Zn5CdO6 (P3m1): setting the change in volume per atom by pressure

The task for Zn5CdO6 (P3m1) is to find the pressure that brings its change in volume per atom to -8.0 %, within 0.4 %, using PET-OMat-S calculations in UPET 0.3.1. Of all possible settings, only 4, 8, 12 and 16 GPa can be used in a run.

First run at 8 GPa: -5.7 %.

Above target so far. To find out which way to go, the next run is at 16 GPa and gives -10.1 %.

The target should fall at about 12.2 GPa, going by a straight line through the last two runs. 12 GPa is the nearest available choice and gives -8.0 %.

That meets the target: 12 GPa gives -8.0 %, after three runs in total.